# Searching crystals that contain germanium for a crystal with the wanted density

Among 9 crystals that contain germanium, I look for one with a density of 2.80 g/cm³, within 0.20 g/cm³, calculating one candidate at a time with AM05 in VASP. I start from the known mean atomic mass of the candidates, listed here.

| candidate | structure | mean atomic mass (u) |
|---|---|---|
| TaMoSi2Ge2 | I4_1md | 79.72 |
| ZnRh2Ge3 | Fmm2 | 81.52 |
| GeSnPbC | Pmm2 | 102.64 |
| SiGeO4 | I-4 | 27.45 |
| Hf4SiGeSn2O16 | Pmmm | 54.50 |
| TiGeO4 | I-4m2 | 30.75 |
| SrNi2Ge2 | I4/mmm | 70.05 |
| GeSnO4 | I-4m2 | 42.56 |
| Si7Ge | Pmm2 | 33.65 |

I let earlier results for crystals that contain germanium guide the choice. In those, the density is mostly higher where the mean atomic mass is higher.

1. I start with TaMoSi2Ge2, which gives 9.11 g/cm³.
2. Since the result lies above the target, I pick SiGeO4, whose mean atomic mass is lower at 27.45 u. It gives 2.88 g/cm³.

This lies within the tolerance, so the search ends with this crystal after two runs.